Which of 11 crystals of three elements has a longitudinal speed of sound of 3.45 km/s, within 0.10 km/s? The longitudinal speed of sound is calculated with PET-OMat-S in UPET, one candidate at a time. The mean atomic mass of each candidate, known beforehand, is listed below.

| candidate | structure | mean atomic mass (u) |
|---|---|---|
| Zn4Ni5Si | P4/mmm | 58 |
| MgHg3S4 | Pm | 94 |
| K3Co2Cl7 | I4/mmm | 40 |
| NiPt3Si4 | Cm | 95 |
| Ni3Ag3Mo2 | Pm | 86 |
| Hf3NbO8 | Amm2 | 63 |
| HfTi2N3 | C2/c | 53 |
| Ni2PtSi | Pmm2 | 85 |
| Ga3B2N5 | I-4m2 | 30 |
| BaAl3Cu | I4mm | 56 |
| ZnCdSb4 | F222 | 111 |

Earlier results for crystals of three elements show that those with a higher mean atomic mass mostly have a lower longitudinal speed of sound. This guides the choice of candidates.

ZnCdSb4 comes first and gives 2.92 km/s.

Since that is too low, MgHg3S4, with a lower mean atomic mass of 94 u, is next. Result: 3.49 km/s.

That is the crystal sought. Search complete after two runs.